Finding a crystal with a set minimum optical phonon frequency among crystals of space group P3m1

Among 12 crystals of space group P3m1, one with a minimum optical phonon frequency of 45.5 cm⁻¹ is sought. The tolerance is 3.0 cm⁻¹. Calculations use PET-OMat-S+D3(BJ) in UPET and cover one candidate per run.

For each candidate, the bulk modulus was calculated earlier. The table below collects these values.

```
candidate	bulk modulus (GPa)
YScInN3	176.3
Ga2InSb3	45.7
Zn2BrCl3	25.9
TiSn2Se5S	35.3
Al2GaSbAs2	62.2
Mg3Zn3Te5S	45.5
Al8Se5S3	30.7
Pt4SeS7	62.8
ZrHfSnS6	41.4
Si6GeSn5	47.5
Mg3Te2Se	40.2
Zn3HgTe4	45.2
```

Guide for the search: earlier results for crystals of space group P3m1. In these, the minimum optical phonon frequency is mostly higher where the bulk modulus is higher. The search starts with Mg3Te2Se. The calculated minimum optical phonon frequency is 21.0 cm⁻¹. The result falls short. The search moves to a higher bulk modulus. The candidate is Pt4SeS7, at 62.8 GPa. The result is 114.7 cm⁻¹. Linear estimate: bulk modulus of about 46.1 GPa. Nearest remaining candidate: Ga2InSb3, at 45.7 GPa. Result: 28.9 cm⁻¹. A linear estimate from the last two results gives a bulk modulus of about 49.0 GPa. The closest remaining candidate is Si6GeSn5, with 47.5 GPa. Its result is 28.9 cm⁻¹. Too low. The next pick is Al2GaSbAs2, whose bulk modulus is higher, at 62.2 GPa. It gives 46.6 cm⁻¹. This is the crystal looked for. The search concludes.